Screening crystals of space group P1 for a specified mean nearest-neighbour distance

Exercise: which of 8 crystals of space group P1 has a mean nearest-neighbour distance of 2.358 Å, within 0.020 Å? The mean nearest-neighbour distance is calculated with HSE06+D3 in VASP, one candidate at a time. The candidates, with their known mean atomic mass:

| candidate | mean atomic mass (u) |
|---|---|
| AlGa3Te10 | 108 |
| AlIn3Se4 | 86 |
| P4SeS5 | 36 |
| AlIn2Se3 | 82 |
| BiSb5Te3Se4S2 | 105 |
| ZrSeS | 67 |
| P8Se11S | 57 |
| Bi3Sb3Te3Se4S2 | 117 |

Use the trend found earlier for crystals of space group P1: a higher mean atomic mass mostly means a larger mean nearest-neighbour distance. First, Bi3Sb3Te3Se4S2. Its mean nearest-neighbour distance comes out as 2.777 Å. This is too high, so a crystal with a lower mean atomic mass comes next: ZrSeS, with a mean atomic mass of 67 u. It gives 2.595 Å. To bring the value down, we choose a lower mean atomic mass. P4SeS5 has 36 u and gives 2.127 Å. A linear estimate places the target at about 51 u in mean atomic mass. Of the remaining crystals, P8Se11S (57 u) is nearest. Result: 2.246 Å. The results so far and the rule guiding the search place the mean atomic mass of the wanted crystal between 57 u and 67 u. No untried candidate lies in this range, so the search ends without a match. The closest result was that of P8Se11S, at 2.246 Å.